## A crystal with a specified band gap from among crystals that contain aluminium

Among 13 crystals that contain aluminium, we searched for one with a band gap of 1.19 eV, within 0.10 eV, calculating one candidate at a time with GPAW 26.7.0 at the r2SCAN level. All calculations were carried out on structures that had been relaxed beforehand using PBEsol. The mean atomic mass of each candidate, which was already known, is listed in the following table.

\begin{tabular}{lrr}
\hline
candidate & structure & mean atomic mass (u) \\
\hline
AlGa2P3 & Cmc2\_1 & 43.2 \\
AlInB2N4 & P3m1 & 27.4 \\
Sr4Ta2AlGaO12 & P4/m & 50.1 \\
AlGaO3 & Pmn2\_1 & 28.9 \\
Ga3AlN4 & P3m1 & 36.5 \\
AlGa2AsN2 & P3m1 & 44.9 \\
AlRe3 & Fm-3m & 146.4 \\
AlGa5Sb6 & Pm & 92.2 \\
AlNiRuW & F-43m & 92.6 \\
AlGaIn2S5O & Cm & 50.3 \\
AlNi2Cu2IrMo2 & Pmmm & 81.9 \\
CsAlSiO4 & Pnc2 & 36.0 \\
Al3Ag & I4/mmm & 47.2 \\
\hline
\end{tabular}

Among crystals that contain aluminium, a higher mean atomic mass has mostly gone with a smaller band gap in earlier results, and the choice of candidates is guided by this.

1. We began with AlGa2AsN2, whose band gap comes out as 0.00 eV.
2. Being too low, this led us to a candidate with a lower mean atomic mass, namely AlInB2N4 (27.4 u), for which the calculation gives 1.16 eV.

With this result, the search has found the crystal it was looking for, after two runs.